This study seeks the biaxial strain in the (11-20) plane that brings the volume per atom of TiMo3 (R-3m) to 15.51 Å³, within 0.04 Å³, by means of PBEsol calculations with GPAW. The set of settings at which runs were possible comprises -3, -1.5, 0, +1.5 and +3 % and no others.

We begin at 0 %, which gives 15.27 Å³. The current value is too low. As stretching a crystal usually gives it more volume, the appropriate next setting is +1.5 %, for which the calculation returned 15.50 Å³. At +1.5 %, the result of 15.50 Å³ satisfies the target of 15.51 Å³, concluding the search after two runs.